### Finding a crystal with a given density among crystals that contain lanthanum

Below, 11 crystals that contain lanthanum are examined one at a time until one has a density within 0.20 g/cm³ of 12.55 g/cm³. Each density is calculated with PET-MAD-S 1.6 in UPET. The following table lists the known mean atomic mass of each candidate.

| candidate | structure | mean atomic mass (u) |
|---|---|---|
| LaYCF | R-3m | 65 |
| KLaTiNbO6 | F-43m | 41 |
| LaPt2GeSn | Pmm2 | 144 |
| LaYPt4Pb4 | P4mm | 184 |
| LaZr3Si4 | Pm | 66 |
| La2ScAlO6 | I4/m | 45 |
| LaCuSbCl | R3m | 90 |
| BaLiLaHf3O9 | P3m1 | 64 |
| LaAlAu3Si | P2/m | 131 |
| Ba2LaNbO6 | C2/m | 60 |
| LaGaPd2Sb | Pma2 | 109 |

Among crystals that contain lanthanum, a higher mean atomic mass has mostly gone with a higher density in earlier results. We use this to pick the next candidate.

For the first candidate, KLaTiNbO6, the density comes out as 5.53 g/cm³.

Since the value falls short of the target, LaPt2GeSn was taken next because of its higher mean atomic mass of 144 u. The result is 11.34 g/cm³.

Too low. Moving to a higher mean atomic mass, the search takes LaYPt4Pb4, at 184 u, which returns 12.41 g/cm³.

So this is the crystal that was looked for, and no further candidates need to be checked.